Task: among 8 crystals of space group R3m that contain oxygen, find one with a minimum direct gap of 1.81 eV (tolerance 0.01 eV). Method: PBE+U, in Quantum ESPRESSO, one candidate per run. Structural relaxation was done separately, with PBEsol.

The table gives the known mean atomic mass of each candidate.

```
candidate  mean atomic mass (u)
Zn3AlInO6                 39.45
ScZn3InO6                 41.08
LiCoSeO                   40.21
InGaZnO4                  44.85
LiSbSeO                   55.92
NaSbSeO                   59.93
ScZnAlO4                  28.76
CuSbSeO                   70.07
```

In earlier results for crystals of space group R3m that contain oxygen, the minimum direct gap is mostly smaller where the mean atomic mass is higher. This is used to select among the candidates.

1. First, LiCoSeO. Result: 1.86 eV.
2. Too high, so a crystal with a higher mean atomic mass is next: ScZn3InO6, with mean atomic mass 41.08 u. It gives 1.81 eV.

The result matches the target 1.81 eV, so this is the crystal looked for. The search stops after two runs.